## Search for a target density among crystals of two elements

Among 12 crystals of two elements, I want the one whose density comes to 8.447 g/cm³ within 0.300 g/cm³. The density is calculated with LDA in GPAW 26.7.0, candidate by candidate. The mean atomic mass is already known for every candidate:

| candidate | mean atomic mass (u) |
|---|---|
| AgMo (WC type) | 101.91 |
| SnTe (rock salt) | 123.16 |
| SrTl (CsCl type) | 146.00 |
| AlRh (CsCl type) | 64.95 |
| TiCo2 (cubic Laves) | 55.24 |
| Mg5Al3 (C2) | 25.31 |
| CdAg3 (Cu3Au type) | 109.00 |
| Zr2Ag (I4/mmm) | 96.77 |
| SiSn (Imm2) | 73.40 |
| Si3Ge (R-3m) | 39.22 |
| NaS (P6_3/mmc) | 27.52 |
| PbF2 (fluorite) | 81.73 |

In earlier results for crystals of two elements, mean atomic masses and densities mostly rise together, a higher mean atomic mass with a higher density. That guides which candidate I try.

For NaS, the first candidate, the density is 2.245 g/cm³. Too low. I switch to a higher mean atomic mass, choosing AgMo at 101.91 u: 10.984 g/cm³. A straight line through the last two results puts the target at a mean atomic mass of about 80.31 u. Of the candidates left, PbF2 is nearest (81.73 u), and it gives 8.348 g/cm³. That is the one. I stop here.